An effective hole mass of 1.169 mₑ, within 0.100 mₑ, is wanted from one of 12 crystals that contain oxygen. Calculations with optB88-vdW in VASP test the candidates one after another. PBEsol was used for the relaxation that preceded these calculations. We already know the band gaps from earlier calculations. They are:

```
candidate   structure  band gap (eV)
Ba3Ti2PbO9       Cmmm           1.47
Mg2Cd2SO3      P4/mmm           0.30
Sc2AlGaO6       P-6m2           3.27
Ti2SnPbO6      P4/mmm           1.28
SrCa3O4          C2/m           3.55
Sr3ZrTi2O9      P-3m1           2.23
BaZrB2O6          R-3           4.43
BaSO3            Pnma           4.67
ZnSnO3            R-3           1.54
Ce2SnO6         P-3m1           1.49
ScInSi2O7          C2           3.66
Hf2TiO6         P-3m1           1.86
```

A guide for crystals that contain oxygen: when the band gap is larger, the effective hole mass is mostly larger. Earlier results show this.

The first candidate is Ti2SnPbO6. Its effective hole mass comes out as 0.414 mₑ. The result falls short of the target, so a larger band gap is needed. Sr3ZrTi2O9 has 2.23 eV and gives 1.204 mₑ. The target was 1.169 mₑ, and this crystal meets it. We stop after two runs.